## Search among crystals that contain lutetium by density of states near the Fermi level

Which of 12 crystals that contain lutetium has a density of states near the Fermi level of 0.79 states/eV per atom, within 0.03 states/eV per atom, is determined by calculating the density of states near the Fermi level for one candidate at a time with LDA in GPAW 26.7.0.

The mean nearest-neighbour distance of each candidate is known from earlier calculations and is listed below.

```
candidate   structure  mean nearest-neighbour distance (Å)
LuAl3      Cu3Au type                                 2.90
Lu3InC          Pm-3m                                 2.52
LuNi2Sn       Heusler                                 2.70
LuZrHf2          Pmm2                                 3.10
LuAu        CsCl type                                 2.98
LuRu        CsCl type                                 2.82
LuS         rock salt                                 2.63
LuB6            Pm-3m                                 1.79
LuPd2Sb       Heusler                                 2.85
LuPd2Pb       Heusler                                 2.87
LuTaN2       P6_3/mmc                                 2.22
LuCd        CsCl type                                 3.08
```

The choice is guided by earlier results for crystals that contain lutetium, in which a larger mean nearest-neighbour distance mostly came with a higher density of states near the Fermi level. A value of 0.03 states/eV per atom is calculated for the first candidate, LuTaN2. A larger mean nearest-neighbour distance is sought because the last value is too low. The candidate LuCd (3.08 Å) is taken and gives 0.83 states/eV per atom. As the last value lies above the target, LuAu, with a smaller mean nearest-neighbour distance of 2.98 Å, follows. It yields 0.47 states/eV per atom. The search is closed without a match. A mean nearest-neighbour distance between 2.98 Å and 3.08 Å is called for by the results and the search rule, but none of the untried candidates lies in that interval. The nearest value was found for LuCd (0.83 states/eV per atom).